### Screening crystals that contain manganese for a given transverse speed of sound

Among 16 crystals that contain manganese, we look for one with a transverse speed of sound of 3.49 km/s, within 0.10 km/s. Each candidate is calculated in turn with PBEsol in VASP 6.6.1. The candidates and their volumes per atom, as found in earlier calculations, are these:

| candidate | structure | volume per atom (Å³) |
|---|---|---|
| MnAg3 | Cu3Au type | 16.3 |
| MnNi6Sn | Fm-3m | 11.7 |
| MnS | rock salt | 15.2 |
| MnInCl3 | R3m | 24.4 |
| Mn2Al3Co | P4/mmm | 12.2 |
| MnCo2Si | Heusler | 10.7 |
| MnZnC2O6 | R-3 | 9.7 |
| NbMnO4 | I-4m2 | 11.9 |
| Sr2MnFeO6 | P4/mmm | 10.9 |
| KMnAgS2 | I-4m2 | 21.8 |
| Mn3Pd | Cu3Au type | 11.4 |
| MnAl2Mo3 | P4mm | 14.3 |
| MnIrSb | half-Heusler | 18.3 |
| MnNiSb | half-Heusler | 16.4 |
| Ca2TiMnO6 | Fm-3m | 10.8 |
| MgMn6InC2 | Fm-3m | 11.4 |

Earlier results for crystals that contain manganese show that those with a larger volume per atom mostly have a lower transverse speed of sound. This guides the choice among the candidates. We begin with MnAg3. Its transverse speed of sound comes out as 1.79 km/s. This is too low, so a crystal with a smaller volume per atom is next: MnZnC2O6, with 9.7 Å³. It gives 3.49 km/s. With a value this close to the target of 3.49 km/s, this crystal is the answer, found after two runs.